Screening crystals of space group Imm2 that contain nitrogen by minimum optical phonon frequency

One at a time, 10 crystals of space group Imm2 that contain nitrogen are calculated with PET-OMat-S in UPET 0.3.1 until one shows a minimum optical phonon frequency of 130 cm⁻¹, within 6 cm⁻¹. The bulk modulus of each candidate is known from earlier calculations and is listed below.

| candidate | bulk modulus (GPa) |
|---|---|
| NbVN2 | 320.2 |
| ZrV2CN2 | 251.1 |
| ZrHf4C2N3 | 240.9 |
| V4Mn4N | 203.5 |
| V4Fe4N | 190.8 |
| Ga2InSbN2 | 77.0 |
| Ta2W2CN3 | 346.2 |
| HfVN2 | 266.0 |
| B7As2P3N2 | 170.1 |
| Si2Ge3SnN8 | 221.1 |

Among crystals of space group Imm2 that contain nitrogen, a higher bulk modulus has mostly gone with a higher minimum optical phonon frequency in earlier results, and this guides the search.

To begin with, NbVN2 is calculated and yields 301 cm⁻¹. That is too high, so a crystal with a lower bulk modulus comes next: B7As2P3N2, whose bulk modulus is 170.1 GPa. It gives 69 cm⁻¹. Taking a straight line through the last two results, a bulk modulus of about 209.6 GPa should meet the target. This makes V4Mn4N, at 203.5 GPa, the next choice, and it gives 132 cm⁻¹. Since this is within the tolerance of the target value, this crystal is the one that was looked for, found after three runs.